### Searching crystals that contain phosphorus for a chosen basal-plane Drude plasma energy

Which of 10 crystals that contain phosphorus has a basal-plane Drude plasma energy of 3.6 eV, within 0.1 eV? We calculate the basal-plane Drude plasma energy one candidate at a time with r2SCAN in the unnamed plane-wave code. The table below lists the Fermi velocity for each candidate, taken from earlier calculations.

| candidate | mean Fermi velocity (×10⁵ m/s) |
|---|---|
| Al2SbP (R-3m) | 8.93 |
| HfTiPC (P3m1) | 3.06 |
| Mo2AsP (P-6m2) | 5.87 |
| In2SbP (R-3m) | 7.85 |
| Mo2PN (P-6m2) | 4.16 |
| Sc2PSe (R-3m) | 5.61 |
| MoP (WC type) | 6.39 |
| AlP2 (P6/mmm) | 12.65 |
| WP (NiAs type) | 7.23 |
| Hf2PC (R3m) | 4.09 |

Earlier results for crystals that contain phosphorus show that those with a higher Fermi velocity mostly have a higher basal-plane Drude plasma energy. We use this to guide the choice.

A first calculation for WP yields 5.4 eV. We need a lower Fermi velocity and take Sc2PSe, with 5.61 ×10⁵ m/s. It returns 4.8 eV. Since the value is too high, we choose Mo2PN, with a lower Fermi velocity of 4.16 ×10⁵ m/s, and obtain 4.3 eV. The result exceeds the target. Next comes HfTiPC, whose Fermi velocity is lower at 3.06 ×10⁵ m/s, and it yields 3.6 eV. This meets the target 3.6 eV, so this crystal is the one we look for. The search ends after four runs.